## Finding a chosen refractive index among crystals that contain hafnium

Among 10 crystals that contain hafnium, one is wanted with a refractive index of 4.0, give or take 0.1. The refractive index comes from PBEsol calculations in Quantum ESPRESSO, run for one candidate at a time. The crystal structures were relaxed with PBE before these calculations. Here are the candidates together with their minimum direct gap, as found in earlier calculations.

| candidate | structure | minimum direct gap (eV) |
|---|---|---|
| HfO2 | P4_2/nmc | 4.754 |
| HfTiO4 | F-43m | 4.019 |
| Li2HfF6 | P-31m | 7.737 |
| Mg4HfN4 | P-43m | 2.592 |
| HfO2 | I4_1/amd | 4.718 |
| HfSiO4 | F-43m | 4.855 |
| ZrHfO4 | P-4m2 | 4.295 |
| HfSnO4 | P-4m2 | 1.814 |
| HfSnO4 | F-43m | 3.699 |
| HfPtSi | half-Heusler | 2.119 |

For crystals that contain hafnium, earlier results point to a simple pattern: the minimum direct gap and the refractive index tend to move in opposite directions. A larger minimum direct gap mostly means a lower refractive index, and the choice follows from that.

The search starts with HfO2 (I4_1/amd), which gives 2.0.

That is below the target. Next comes HfPtSi, with a smaller minimum direct gap of 2.119 eV, and it gives 3.9.

The result falls within the tolerance, so this crystal is the answer and no more candidates need checking.